**Selection of a crystal with a specified band gap from crystals of space group R-3m**

Among 13 crystals of space group R-3m, one with a band gap of 10.412 eV, within 0.400 eV, was sought. The band gap was calculated for one candidate at a time with VASP 6.6.1 at the G0W0@PBE level. The geometries used were obtained from a preceding relaxation with PBE.

Known values of the mean atomic mass for the candidates are listed as follows.

\begin{tabular}{lr}
\hline
candidate & mean atomic mass (u) \\
\hline
RbBiO2 & 82 \\
BaMgS2 & 56 \\
GaP & 50 \\
HfSnO4 & 60 \\
Na2BrCl & 40 \\
ZnSiN2 & 30 \\
SrCN2 & 32 \\
NaScF4 & 24 \\
LiScF4 & 21 \\
CsNaF2 & 48 \\
BaSrO2 & 64 \\
InCuO2 & 53 \\
Mg4SiGe & 33 \\
\hline
\end{tabular}

The selection is guided by earlier results for crystals of space group R-3m, in which a higher mean atomic mass mostly went with a smaller band gap.

1. The calculations began with ZnSiN2, whose band gap came out as 3.201 eV.
2. The value falls short of the target. Accordingly, LiScF4, whose mean atomic mass is lower at 21 u, was calculated next and yielded 10.371 eV.

This crystal meets the tolerance and is recorded as the result of the search, which required two runs.